Finding the biaxial strain in the (11-20) plane that gives Mg3Zn5SeS7 (P3m1) the wanted mean nearest-neighbour distance

I need the biaxial strain in the (11-20) plane at which Mg3Zn5SeS7 (P3m1) has a mean nearest-neighbour distance of 2.3791 Å, with a tolerance of 0.0020 Å. To find it I ran PET-OMat-S calculations in UPET at several settings. Runs are available only at -2, -1, 0, +1 and +2 %.

My first setting was 0 %, which gives 2.3907 Å. Status: the value is too high. From physics, stretching a crystal usually moves its atoms apart. I therefore ran −2 % next, which returned 2.3692 Å. A straight line through the last two runs reaches the target at about −1.1 %. The nearest available setting is −1 %, which gives 2.3793 Å. This is close enough to the target of 2.3791 Å, and the search ends after three runs.